This section describes a search for the shear strain between [1-100] and [11-20] that brings the minimum direct gap of ZnS (P6_3mc) to 2.03 eV, within 0.01 eV. All runs use PBEsol in the unnamed plane-wave code. Calculations are available only at the following settings: 0, +2.25, +4.5 and +6.75 %.

The search begins at 0 %, where the result is 2.12 eV. At the extreme setting used first, the computed value is too high. The remaining settings lie on a single side, and +2.25 % is taken next. It gives 2.07 eV. The straight line through the two latest results crosses the target at about +4.0 %. Accordingly, the next run is made at +4.5 %, the closest available setting. It gives 2.01 eV. No available setting reproduces 2.03 eV within the tolerance. The neighbouring settings +2.25 % and +4.5 % bracket the target, and the better of them, +4.5 %, gives 2.01 eV. A straight line through both results reaches the target at approximately +3.8 %.